Finding the strain along [010] under uniaxial stress that gives ZnSnO3 (C2/m) the wanted band gap

For ZnSnO3 (C2/m), I searched for the strain along [010] under uniaxial stress that gives a band gap of 0.71 eV, within 0.01 eV. The runs used PBEsol in the unnamed plane-wave code. The settings available to me are 0, +1.2, +2.4 and +3.6 %, and nothing in between.

I started at 0 %. That gives 0.80 eV. Since the first run already used a setting at the end of the range, there was nowhere to go but back. Its value had been too high. I moved to +2.4 %. That run gives 0.74 eV. A linear estimate through the last two runs points to about +3.6 %. +3.6 % is the nearest setting available, and it gives 0.71 eV. This is close enough to 0.71 eV. The search ends after three runs.